Searching films that contain copper for a given surface energy

Target: a surface energy of 1.97 J/m², within 0.03 J/m². Candidates: 16 films that contain copper. Each is calculated in turn with EAM, using LAMMPS. Earlier calculations give the mean nearest-neighbour distance of each candidate:

| candidate | crystal structure | film | mean nearest-neighbour distance (Å) |
|---|---|---|---|
| AlCu(110) | P4/mmm | 15.8 Å | 2.582 |
| Cu2Ag(11-20) | P-3m1 | 4.0 Å | 2.532 |
| CuAu(110) | P4/mmm | 8.2 Å | 2.625 |
| Al2NiCuPt(11-20) | P3m1 | 4.1 Å | 2.544 |
| AlCuAg2(11-20) | P3m1 | 8.5 Å | 2.663 |
| Zr2Cu(110) | I4/mmm | 6.8 Å | 2.787 |
| CoCu2(110) | C2/m | 4.7 Å | 2.451 |
| AlCu8(110) | I4/mmm | 10.8 Å | 2.547 |
| Co2Cu(110) | I4/mmm | 7.2 Å | 2.485 |
| Ti2AlCu(110) | Pmmm | 7.0 Å | 2.759 |
| Co2Cu4Ag(100) | C2/m | 5.3 Å | 2.534 |
| Cu3Au(111) | Cu3Au type | 11.0 Å | 2.588 |
| Ni2Cu5(100) | C2/m | 8.2 Å | 2.514 |
| NiCu5(010) | Cmmm | 21.2 Å | 2.533 |
| AlCu3(001) | Pmmn | 9.0 Å | 2.507 |
| NiCu2Ag(110) | P4mm | 5.7 Å | 2.516 |

In earlier results for films that contain copper, mean nearest-neighbour distances and surface energies mostly move in opposite directions. A larger mean nearest-neighbour distance thus suggests a lower surface energy.

First candidate: AlCu8(110), with 1.39 J/m². To raise the result, the next crystal has a smaller mean nearest-neighbour distance: CoCu2(110), 2.451 Å, giving 1.98 J/m². With this result the target 1.97 J/m² is met, and this crystal is the answer.